### Finding the biaxial strain in the (100) plane that gives GaIn3Te2Se2 (F222) a chosen density

This search concerns GaIn3Te2Se2 (F222). We want its density to come to 5.617 g/cm³, within 0.007 g/cm³, by choosing the biaxial strain in the (100) plane. Each setting is calculated with PBE in GPAW. Settings in between cannot be run. The allowed settings are 0, +0.5, +1 and +1.5 %.

We start at 0 %. The result is 5.702 g/cm³. Our value is too high. It is known that stretching a crystal usually lowers its density. This points to +1 % as the next setting. With +1 %, the value is 5.613 g/cm³. The value lies within the tolerance. We stop after two runs.